For TiS2 (single layer) we search for the biaxial strain in its plane that gives a band gap of 0.67 eV within 0.02 eV. Each run is an r2SCAN calculation in GPAW 26.7.0. The setup allows runs at 0, +1, +2 and +3 % and at nothing in between.

The first run, at 0 %, gives 0.35 eV. The first run sat at one end of the available range and came out too low, so only settings on one side remain. The next run uses +1 % and gives 0.46 eV. Drawing a straight line through the last two points puts the target near +2.9 %. So we go to +3 %, which gives 0.67 eV. That is within the tolerance, so the search ends here.

The table below collects every run mentioned so far, kept in the order it was carried out.

```
strain (%)  band gap (eV)
0                    0.35
1                    0.46
3                    0.67
```